This search covers 12 crystals that contain bromine. The goal is a band gap of 6.83 eV, within 0.20 eV. Candidates are calculated one at a time with G0W0@PBE in ABINIT. These calculations start from structures relaxed with PBEsol. For all candidates, the mean atomic mass is known in advance. It is listed below.

| candidate | structure | mean atomic mass (u) |
|---|---|---|
| TlGeI2Br | Cm | 122.1 |
| LiBr | wurtzite | 43.4 |
| LiBr | NiAs type | 43.4 |
| Cs2IBr | Heusler | 118.2 |
| Cs2BrCl | Heusler | 95.3 |
| LiBr | rock salt | 43.4 |
| CuBr | rock salt | 71.7 |
| CsPbI2Br | Pmmm | 134.8 |
| InBr | Cmcm | 97.4 |
| CaBr2 | Pnnm | 66.6 |
| CsPbIBr2 | P4/mmm | 125.4 |
| RbBr | P6_3/mmc | 82.7 |

Among crystals that contain bromine, a higher mean atomic mass mostly goes with a smaller band gap. This is known from earlier results. It guides the choice of candidates. Cs2IBr is calculated first. Its band gap is 6.21 eV. The result is below the target. The next candidate should have a lower mean atomic mass. We take InBr, whose mean atomic mass is 97.4 u. It gives 1.35 eV. Against the rule of thumb, InBr moved the result away from the target. So the mean atomic mass does not explain everything. The search continues. We are below the target. Next is LiBr (NiAs type), with a lower mean atomic mass of 43.4 u. Its result is 7.23 eV. This is too high. So we pick a crystal with a higher mean atomic mass: CaBr2, with 66.6 u. It gives 6.86 eV. This crystal meets the tolerance. The search ends after four runs.